Crystals that contain magnesium with a chosen maximum zone-centre phonon frequency without LO shift

Target: a maximum zone-centre phonon frequency without LO shift of 390 cm⁻¹, within 20 cm⁻¹. Candidates: 13 crystals that contain magnesium. Method: PET-OMAD-S in UPET, one calculation at a time. For each candidate the mean atomic mass is available in advance:

| candidate | structure | mean atomic mass (u) |
|---|---|---|
| Mg2Zn3TeS4 | R3m | 50 |
| LiY3Mg3Ag2 | Amm2 | 62 |
| Mg2Zn2Te3S | Pm | 74 |
| Mg3W2 | Fmmm | 88 |
| SrMg2InSn | I4mm | 74 |
| MgAl4GeN6 | Cm | 24 |
| MgCd2Te3 | I-4m2 | 105 |
| Mg2PbTe2Se | Imm2 | 98 |
| Mg4Te2SeS | R3m | 58 |
| Mg2Zn2Te3S | Cm | 74 |
| MgS | P6_3mc | 28 |
| Mg2AsH | P4/mmm | 31 |
| MgZn5Se6 | Pmm2 | 69 |

The choice rests on earlier results for crystals that contain magnesium. In these, the maximum zone-centre phonon frequency without LO shift mostly falls as the mean atomic mass rises.

For Mg3W2, the first candidate, the calculation gives 281 cm⁻¹. The last result is too low. So a crystal with a lower mean atomic mass is next: Mg2Zn2Te3S (Pm), with 74 u. It gives 313 cm⁻¹. From the last two results, a straight line gives a mean atomic mass of about 40 u. The candidate Mg2AsH, at 31 u, is nearest. It gives 885 cm⁻¹. Linear estimate from the last two results: a mean atomic mass of about 68 u. The nearest remaining candidate is MgZn5Se6 (69 u). Result: 300 cm⁻¹. By a linear estimate the target lies at a mean atomic mass near 63 u. Among those left, LiY3Mg3Ag2 is closest (62 u). Its result: 322 cm⁻¹. Too low. Next comes a crystal with a lower mean atomic mass, Mg2Zn3TeS4 (50 u). Result: 384 cm⁻¹. This is the crystal that was sought.